### Pressure needed for a target lattice parameter c in ReSnTe2Se2 (Pm)

Task: find the pressure at which the lattice parameter c of ReSnTe2Se2 (Pm) reaches 7.4223 Å, within 0.0040 Å. Calculations with rev-vdW-DF2 in VASP 6.6.1. Runs are available only at 0, 1.5, 3 and 4.5 GPa.

At 1.5 GPa: 7.3949 Å. 0 GPa was chosen next because pressure usually shortens the lattice parameters and the value so far is too low. It gives 7.4237 Å. The result is close enough to 7.4223 Å. Search ends. Interpolated setting for exactly 7.4223 Å: about 0.07 GPa.